Search over share of In replaced by Ga for a prescribed lattice parameter c in In5Sb3P2 (Imm2)

Calculations with r2SCAN in VASP were used to find the share of In replaced by Ga that brings the lattice parameter c of In5Sb3P2 (Imm2) to 5.8605 Å within 0.0200 Å. Within this data set, the setting takes the values 0, 20, 60, 80 and 100 % only.

The search starts at 80 %, with a result of 5.9479 Å. The value is too high. To determine the direction of change, a second run at 100 % was made, which gives 5.8487 Å. With this result inside the tolerance, the search is complete. It required two runs.